Finding the strain along [001] under uniaxial stress that gives Sr2Cu3Br2O4 (I4/mmm) a target density

For Sr2Cu3Br2O4 (I4/mmm), I searched for the strain along [001] under uniaxial stress that brings the density to 4.896 g/cm³ ± 0.004 g/cm³. All runs used PBEsol in VASP 6.6.1. Only the settings -1, -0.5, 0, +0.5 and +1 % are open to me for calculations.

At 0 %, the first result was 4.937 g/cm³.

So far the result is too high. It is known that stretching a crystal usually lowers its density. On that basis I continued with +0.5 %, which gave 4.917 g/cm³.

A straight line through the last two runs reaches the target at about +1.02 %. The nearest available setting is +1 %, which gave 4.897 g/cm³.

The result lies within the tolerance of the target, so no further runs are needed.